# Strain along [010] under uniaxial stress and the density of MgSiAs2O8 (Amm2)

For MgSiAs2O8 (Amm2), the question was at which strain along [010] under uniaxial stress its density would equal 4.061 g/cm³, within 0.004 g/cm³. It was answered with PET-MAD-S 1.6 calculations run in UPET. Only -2, -1, 0, +1 and +2 % were available as settings for the runs.

The first run, at 0 %, gave 4.102 g/cm³. The value so far was too high. Since stretching a crystal usually lowers its density, the next run used +2 %, which gave 4.061 g/cm³. The run at +2 % gave 4.061 g/cm³, close enough to 4.061 g/cm³, so no further runs were made. The search took two runs.